We want the pressure that brings the lattice parameter a of TiNbGe2 (Cmmm) to 3.5728 Å, give or take 0.0040 Å. Calculations with MACE-MPA-0, run in MACE 0.3.16, are used to find it. The set-up allows 0, 2.5, 5, 7.5 and 10 GPa only, so any answer has to come from one of these.

At 0 GPa the calculation returns 3.6433 Å.

Because pressure usually shortens the lattice parameters, and the current value is too high, 5 GPa is the setting to try next. It gives 3.6028 Å.

That step helped but fell short, and the next run goes on to 7.5 GPa. Result: 3.5852 Å.

On a straight line through the last two results, the target would lie at about 9.3 GPa. The nearest setting to hand is 10 GPa. It gives 3.5704 Å.

That is near enough to 3.5728 Å. Search finished after four runs.

Table of runs below, listed in the order they were carried out.

```json
[
  {"pressure (GPa)": 0, "a (Å)": 3.6433},
  {"pressure (GPa)": 5, "a (Å)": 3.6028},
  {"pressure (GPa)": 7.5, "a (Å)": 3.5852},
  {"pressure (GPa)": 10, "a (Å)": 3.5704}
]
```